At what pressure does the density of BaInP (I4_1md) reach 5.75 g/cm³, within 0.03 g/cm³? We answer this with optB86b-vdW calculations in VASP. Calculations can only be run at the following settings: 0, 1.5, 3 and 4.5 GPa.

The first run, at 1.5 GPa, gives 5.43 g/cm³.

The current value is too low. As pressure raises the density, 4.5 GPa is the sensible next step, and it gives 5.75 g/cm³.

That falls within the tolerance, which ends the search after two runs.